## Screening films with (010) faces for a specified electron affinity

The search covers 8 films with (010) faces, of which one with an electron affinity of 3.57 eV, to within 0.05 eV, is required. Each candidate is calculated individually with r2SCAN in VASP.

The table below lists the band gap of each candidate, taken from earlier calculations.

```
candidate        crystal structure    film  band gap (eV)
Au2O3(010)                    Fdd2   9.6 Å          0.411
SnPb4Te2S3(010)               I4mm  12.5 Å          0.645
MgZn2O3(010)                  Imm2   4.8 Å          2.303
Ga3In2As5(010)                  Cm   6.2 Å          0.597
ZrHfSe4(010)                P2_1/m   4.0 Å          1.852
MgCd4Te4S(010)                  Cm   4.6 Å          2.593
HfO2(010)                   P2_1/c   5.2 Å          2.405
ZnCdHgTe3(010)                Imm2   9.0 Å          1.457
```

Among films with (010) faces, a larger band gap has in earlier results mostly gone together with a smaller electron affinity. The search draws on this tendency.

The first candidate is SnPb4Te2S3(010), for which the electron affinity comes out as 3.30 eV. This result is too low, so a crystal with a smaller band gap is taken next: Au2O3(010), with a band gap of 0.411 eV. It gives 6.31 eV. A straight line through the last two results places the target at a band gap of about 0.624 eV. Of the remaining candidates, Ga3In2As5(010) comes closest, with 0.597 eV, and gives 4.60 eV. The search concluded without a result after three runs. Taken together with the guiding criterion, the computed values indicate a band gap between 0.597 eV and 0.645 eV for the sought crystal, but no untried candidate lies within that range. Of the crystals studied, SnPb4Te2S3(010) came nearest, with 3.30 eV.